Finding a target density of states near the Fermi level among crystals of space group R3m that contain iridium

We search 10 crystals of space group R3m that contain iridium for a density of states near the Fermi level of 1.230 states/eV per atom, within 0.030 states/eV per atom. Each candidate is calculated in turn with PBE in VASP 6.6.1.

The volume per atom of each candidate is known from earlier calculations. The values are listed below.

```
candidate   volume per atom (Å³)
MgIrAs2                   23.975
AlNiPtIr                  14.013
Cs2IrI3Cl3                39.624
AlNiCuIr                  12.761
MgIrP2                    20.997
V3IrO6                    21.019
Ni3IrSn4                  17.562
AlNiRhIr                  13.551
AlNiIrRu                  13.596
MgIrSb2                   29.770
```

For crystals of space group R3m that contain iridium, a larger volume per atom mostly goes with a lower density of states near the Fermi level. The search uses this trend to pick candidates.

1. The first candidate is MgIrP2. Its density of states near the Fermi level comes out at 0.495 states/eV per atom.
2. This is too low. So a crystal with a smaller volume per atom is next: AlNiRhIr, with a volume per atom of 13.551 Å³. It gives 1.340 states/eV per atom.
3. The last two results suggest, on a straight line, a volume per atom of about 14.520 Å³. So AlNiPtIr comes next, with 14.013 Å³. It gives 0.991 states/eV per atom.
4. The result is too low. We turn to a smaller volume per atom and choose AlNiIrRu (13.596 Å³). It yields 1.179 states/eV per atom.

The search ended without a match. The results so far and the search rule place the wanted crystal at a volume per atom between 13.551 Å³ and 13.596 Å³. No untried candidate falls in that range. The closest result was that of AlNiIrRu, at 1.179 states/eV per atom.